Calculations with PBEsol (Quantum ESPRESSO 7.5) are used to find the strain along [100] under uniaxial stress that brings the density of states near the Fermi level of Fe (I4/mmm) to 1.38 states/eV per atom, within 0.01 states/eV per atom. All structures had been relaxed with PBE prior to these calculations. Calculations are available only at the following settings: -1.6, -0.8, 0, +0.8 and +1.6 %.

Starting at 0 %, the calculation returns 1.32 states/eV per atom.

Too low. To determine the trend, a second run is made at +0.8 %, yielding 1.34 states/eV per atom.

The linear estimate is +2.40 %. The nearest setting, +1.6 %, is calculated next and gives 1.38 states/eV per atom.

As this is within tolerance of the target value, no further runs are needed.